For Zr2NiPtSi4 (Pm), the aim is a density of 7.41 g/cm³, within 0.01 g/cm³. The biaxial strain in the (001) plane is varied, and each setting is calculated with PBE in VASP. Calculations are available only at -2, -1, 0, +1 and +2 %.

The initial run is made at +2 % and gives 7.32 g/cm³. So far the value is too low. The relevant fact is that stretching a crystal usually lowers its density. Accordingly, +1 % is tried next. Its result is 7.39 g/cm³. The direction was correct, but the step was too short. The search continues at 0 %, which yields 7.46 g/cm³. Between 0 % and +1 % there is no further setting to try. The target of 7.41 g/cm³ lies between their results, yet both miss the tolerance. The nearer result, 7.39 g/cm³, belongs to +1 %. A linear estimate puts the crossing at about +0.7 %.